The goal is to find, among 11 crystals that contain aluminium, one with a formation energy of -0.26 eV/atom ± 0.05 eV/atom. Each candidate is calculated with r2SCAN in VASP.

For each candidate, the mean nearest-neighbour distance is already known from previous calculations:

| candidate | structure | mean nearest-neighbour distance (Å) |
|---|---|---|
| Al5As4P | Imm2 | 2.424 |
| AlGa3InSb5 | R3m | 2.674 |
| LaScAlN3 | P3m1 | 2.267 |
| Al2SbAs | P-6m2 | 2.702 |
| AlTlAsP | Pmm2 | 2.470 |
| Al2Co4Si3Ge | Cm | 2.293 |
| NbAlC2 | P6_3mc | 2.008 |
| AlGaPN | Pmc2_1 | 2.042 |
| TaAlNiAg | F-43m | 2.691 |
| Al2Cl3F3 | Fmmm | 2.000 |
| Sc3Al3Ga5BN12 | P31m | 1.875 |

In earlier results for crystals that contain aluminium, the formation energy is mostly higher where the mean nearest-neighbour distance is larger. The search relies on this within these crystals.

1. Starting with LaScAlN3, we obtain a formation energy of -1.44 eV/atom.
2. The result is below the target. We move to a larger mean nearest-neighbour distance and try Al2SbAs (2.702 Å), which gives -0.10 eV/atom.
3. Joining the last two results by a straight line gives a mean nearest-neighbour distance of about 2.650 Å. AlGa3InSb5, with 2.674 Å, is nearest among those left and yields -0.22 eV/atom.

This is the crystal the search was looking for.